Matching a wanted transverse speed of sound across crystals that contain indium

The task is to find, among 14 crystals that contain indium, a crystal whose transverse speed of sound is 1.61 km/s within 0.09 km/s. Each candidate is calculated in turn with PBEsol, using VASP.

For all candidates, the mean atomic mass is known in advance:

```json
[
  {"candidate": "LiIn3Sb2Te2", "structure": "P-4m2", "mean atomic mass (u)": 106.27},
  {"candidate": "InNiBi", "structure": "half-Heusler", "mean atomic mass (u)": 127.50},
  {"candidate": "Ga2InN3", "structure": "P3m1", "mean atomic mass (u)": 49.38},
  {"candidate": "In3Cu5O4", "structure": "C2", "mean atomic mass (u)": 60.52},
  {"candidate": "AlInS3", "structure": "R3c", "mean atomic mass (u)": 47.60},
  {"candidate": "AlIn2AsN2", "structure": "I-4m2", "mean atomic mass (u)": 59.93},
  {"candidate": "AlGa2InP4", "structure": "P-4m2", "mean atomic mass (u)": 50.64},
  {"candidate": "Cs2InAgF6", "structure": "Fm-3m", "mean atomic mass (u)": 60.25},
  {"candidate": "MgIn3", "structure": "Cu3Au type", "mean atomic mass (u)": 92.19},
  {"candidate": "GaIn3P4", "structure": "P-43m", "mean atomic mass (u)": 67.26},
  {"candidate": "ScInN2", "structure": "I-42d", "mean atomic mass (u)": 46.95},
  {"candidate": "In5As2P3", "structure": "R3m", "mean atomic mass (u)": 81.69},
  {"candidate": "In4SbP3", "structure": "P-43m", "mean atomic mass (u)": 84.25},
  {"candidate": "Ce3InO", "structure": "Pm-3m", "mean atomic mass (u)": 110.24}
]
```

Earlier results for crystals that contain indium show that those with a higher mean atomic mass mostly have a lower transverse speed of sound. This guides the choice of the next candidate.

First comes In3Cu5O4, whose transverse speed of sound is 1.01 km/s.

The value falls short of the target. A crystal with a lower mean atomic mass is next, ScInN2 with 46.95 u, and it gives 2.89 km/s.

Joining the last two results by a straight line gives a mean atomic mass of about 56.19 u. Among those left, AlIn2AsN2, at 59.93 u, is nearest. Its result is 2.21 km/s.

Too high, so we move to a higher mean atomic mass. For Cs2InAgF6, with 60.25 u, the result is 1.60 km/s.

This crystal is the one sought, and the search ends.